For Mg2TiGeO6 (R3), the aim was to find the biaxial strain in the (0001) plane at which the density reaches 4.23 g/cm³, to within 0.01 g/cm³. The calculations were made with rigid-ion Morse in LAMMPS. As it stands, we can compute results at 0, +1.2, +2.4 and +3.6 % and at no other settings.

The first run, at 0 %, gave 4.30 g/cm³. It is known that stretching a crystal usually lowers its density. As the value was too high, the next run used +2.4 %, and the result was 4.16 g/cm³. A linear estimate from the last two runs places the target at about +1.2 %. I ran the nearest available setting, +1.2 %, and obtained 4.23 g/cm³. With this result the target is met within the tolerance, after three runs.